We looked for the biaxial strain in the (100) plane that brings the density of Cu3Ag3Sn2 (Pmm2) to 9.715 g/cm³ (tolerance 0.010 g/cm³), calculating with PBEsol in SIESTA. We can carry out calculations at -1.5, -0.75, 0, +0.75 and +1.5 %, and at no other settings.

Starting at 0 %, we obtain 9.578 g/cm³. So far the result is too low, and stretching a crystal usually lowers its density. That points to −1.5 %, which gives 9.716 g/cm³. This meets the target: −1.5 % gives 9.716 g/cm³, after two runs in all. By interpolation, the value 9.715 g/cm³ itself lies at about −1.489 %.